### Strain along [111] under uniaxial stress as a means of setting the maximum zone-centre phonon frequency without LO shift of Ba2YNbO6 (Fm-3m)

Using MACE and MACE-MPA-0, a series of runs was performed on Ba2YNbO6 (Fm-3m) to locate the strain along [111] under uniaxial stress at which its maximum zone-centre phonon frequency without LO shift equals 783.3 cm⁻¹ within 0.9 cm⁻¹. Runs can be carried out at -4.5, -3, -1.5 and 0 % and at no other settings.

The first run, at −1.5 %, gives 776.6 cm⁻¹.

The result lies too low, and one run alone does not indicate the direction of change. A second calculation at −4.5 % yields 789.0 cm⁻¹.

A straight line through the last two runs reaches the target at about −3.1 %. The nearest available setting, −3 %, gives 782.9 cm⁻¹.

This result is close enough to the target, within the stated tolerance, and the search ends at this point.